### A target band gap among crystals of space group P-4m2

Search among 10 crystals of space group P-4m2 for one with a band gap of 1.1 eV, with a tolerance of 0.1 eV. The band gap of each candidate is calculated in turn, with PBEsol in CP2K.

Known formation energies of the candidates, taken from earlier calculations:

```
candidate,formation energy (eV/atom)
HfTiO4,-3.32
Zr2SiGeS2,-1.32
SiGe2Sn,0.10
ScInSnC2,0.91
Cd2SeO,-0.72
Zr3GeO8,-2.92
In4AsP3,-0.22
LaNbO4,-2.84
Zr3TiO8,-3.36
BiVO4,-1.47
```

Guiding the choice: in earlier results for crystals of space group P-4m2, those with a higher formation energy mostly had a smaller band gap.

The search starts with In4AsP3, whose band gap comes out at 0.2 eV. Since this falls short, a candidate with a lower formation energy is chosen: Zr2SiGeS2 (-1.32 eV/atom), which returns 0.0 eV. The result for Zr2SiGeS2 moved away from the target, against the rule of thumb, so formation energy is not all that counts. The search goes on. With the value too low, Zr3GeO8 comes next for its lower formation energy of -2.92 eV/atom, and it gives 1.0 eV. Close enough to 1.1 eV. This crystal is the one, found after three runs.